Which biaxial strain in the (100) plane gives Si2GeO6 (C222) the wanted mean nearest-neighbour distance

We search for the biaxial strain in the (100) plane that brings the mean nearest-neighbour distance of Si2GeO6 (C222) to 1.637 Å, with a tolerance of 0.001 Å. Each run uses PBEsol in the unnamed code. The choice of settings is limited to 0, +1.2, +2.4 and +3.6 %.

We start at 0 % and obtain 1.629 Å. It is known that stretching a crystal usually moves its atoms apart. The value so far is too low, so the next run uses +1.2 %, with a result of 1.633 Å.

A straight line through the last two points hits the target at about +2.4 %. At +2.4 %, the closest available, we obtain 1.637 Å. The deviation from the target of 1.637 Å is within the tolerance, so no further runs are needed.